This part concerns Zn3Cd3Se2S4 (P3m1). Using PBE calculations in VASP, I search for the biaxial strain in the (0001) plane at which its mean nearest-neighbour distance is 2.4315 Å, give or take 0.0010 Å. Runs are possible only at -3, -2, -1 and 0 %, so the answer has to come from these settings.

I started at 0 %, which gives 2.4538 Å. The value so far was too high. Since stretching a crystal usually moves its atoms apart, I moved to -1 %, on the side this points to, and obtained 2.4462 Å.

Drawing a straight line through the last two results, I estimate the target at roughly -2.9 %. I ran the closest available setting, -3 %, and got 2.4310 Å. With that, the target of 2.4315 Å is met within the tolerance, after three runs in total.